This entry records the search for the biaxial strain in the (001) plane at which the volume per atom of Li6ZnO4 (P4_2/nmc) reaches 8.964 Å³, within 0.010 Å³. Each run is a PET-OMAD-S calculation performed in UPET. Calculations are available only at the following settings: 0, +0.5, +1 and +1.5 %.

Starting at 0 %, the value obtained is 8.864 Å³.

So far the result is too low. It is known that stretching a crystal usually gives it more volume. The search therefore moves to +0.5 %, which yields 8.930 Å³.

The change went the right way but fell short of the target. The setting is therefore moved further, to +1 %, where the result is 8.996 Å³.

Although the target of 8.964 Å³ lies between the results for +0.5 % and +1 %, two adjacent settings, neither result is within the tolerance, and no further setting remains. Of the two, +1 % is closer, with 8.996 Å³. A linear estimate places the target at about +0.76 %.